Strain along [111] under uniaxial stress and the mean nearest-neighbour distance of TaC (rock salt)

This section asks one question. What strain along [111] under uniaxial stress gives TaC (rock salt) a mean nearest-neighbour distance of 2.242 Å, within 0.001 Å? Runs with r2SCAN in the unnamed plane-wave code settle it. The available settings are -1.5, 0, +1.5 and +3 %. No others can be used.

A first run at 0 % gives 2.231 Å. A value that is too low calls for a change of setting. Since stretching a crystal usually moves its atoms apart, the change went toward +1.5 %. This gave 2.236 Å. The last two runs define a straight line. It meets the target near +3.3 %. The nearest setting we can use is +3 %, which gives 2.242 Å. This meets the target of 2.242 Å within the tolerance. The search ends after three runs.